The question is which pressure brings the volume per atom of MgSnO3 (cubic perovskite) to 12.76 Å³, within 0.03 Å³. It is answered by PBEsol calculations carried out with the unnamed code. Runs are available at -2, -1, 0, 0.3, 0.7, 1.5, 3, 7.5 and 10 GPa and at no intermediate or further settings.

A first run at 0 GPa results in 12.67 Å³. The result so far is too low. Since pressure lowers the volume per atom, the next run used −2 GPa, which gave 12.83 Å³. A straight line through the last two runs reaches the target at about −1.12 GPa. The nearest available setting is −1 GPa, which gives 12.75 Å³. This is sufficiently close to the target of 12.76 Å³, so the search ends after three runs.

All runs described above are summarised in the following table in chronological order.

| pressure (GPa) | volume per atom (Å³) |
|---|---|
| 0 | 12.67 |
| −2 | 12.83 |
| −1 | 12.75 |